**The shortest interatomic distance across crystals of three elements: a search for one value**

Our goal is a shortest interatomic distance of 1.61 Å, within 0.05 Å, among 12 crystals of three elements. We compute the shortest interatomic distance of one candidate after another with PBE in the unnamed code. Our starting point is the mean atomic mass of each candidate, listed below.

```
candidate	structure	mean atomic mass (u)
BaTiO3	R3m	46.64
Cs3AuS	Pm-3m	125.55
ZrSiO4	I4_1/amd	30.55
CaSnSe3	cubic perovskite	79.14
Mn3SiN	Pm-3m	41.38
LiTaO3	R3c	47.18
Ba3PtC	Pm-3m	123.82
LaNbN3	R3c	54.77
TlBiS2	R-3m	119.37
ZnSnN2	Pna2_1	53.03
NaYS2	R-3m	44.00
BiVO4	I4_1/a	53.99
```

Earlier results on crystals of three elements point to a trend: where the mean atomic mass is higher, the shortest interatomic distance is mostly larger. This trend guides the choice.

1. For BiVO4, our first candidate, the shortest interatomic distance is 1.74 Å.
2. We need a lower value, so we choose LiTaO3, with a lower mean atomic mass of 47.18 u. Its result is 1.92 Å.
3. Against the rule of thumb, LiTaO3 leaves us further from the target, which shows the limits of the mean atomic mass as a guide. Since the value lies above the target, we move to a lower mean atomic mass and take ZrSiO4, at 30.55 u. It yields 1.64 Å.

So this is the crystal we want. The search takes three runs in total.